# Finding the biaxial strain in the (010) plane that gives Ti3NbCo12 (Cmmm) a wanted density

Question: at what biaxial strain in the (010) plane is the density of Ti3NbCo12 (Cmmm) equal to 9.113 g/cm³, within 0.010 g/cm³? Method: PBEsol calculations with VASP. Only the settings -2.25, -1.5, -0.75 and 0 % are available for runs.

We start at 0 % and get 8.849 g/cm³. Because stretching a crystal usually lowers its density, a value that is too low points to −0.75 %. That run gives 8.938 g/cm³. From the last two runs, a linear estimate puts the target at about −2.22 %. At −2.25 %, the nearest available setting, the result is 9.114 g/cm³. This meets the target within the tolerance, and the search ends.